We look for the share of Pb replaced by Hf that gives PbO2 (rutile) a band gap of 2.06 eV, to within 0.20 eV. Each run is an r2SCAN+rVV10 calculation in the unnamed code. Only a limited set of settings is available. It consists of 0, 25, 50, 75 and 100 %.

The search begins at 0 %, with a result of 0.00 eV. At the end of the range, the first run gave a value that is too low. That leaves settings on one side only. Next is 25 %, which gives 0.48 eV. That step went the right way, but not far enough. So 50 %, further on, comes next. It gives 1.28 eV. By a straight line through the last two points, the target lies at about 74 %. The run at 75 %, the nearest setting, gives 1.98 eV. That is close enough to 2.06 eV. The search stops after four runs.